**The strain normal to the plane of WSeS (P-6m2) as a function of biaxial strain in the (0001) plane**

For WSeS (P-6m2), we seek the biaxial strain in the (0001) plane at which the strain normal to the plane comes to -0.41 % within 0.04 %, using rev-vdW-DF2 calculations in VASP. Calculations are available only at -1, -0.5, +0.5 and +1 %, so the answer must be chosen from these settings.

At -1 %, the starting point, the result is 0.43 %. It is known that a crystal that is stretched in a plane usually gets thinner across it. The present value is too high, so the search moves to -0.5 % and obtains 0.21 %. A linear estimate places the target at about +0.91 %. At +1 %, the nearest available setting, the result is -0.42 %. This agrees with the target of -0.41 % within the tolerance, so the search ends after three runs.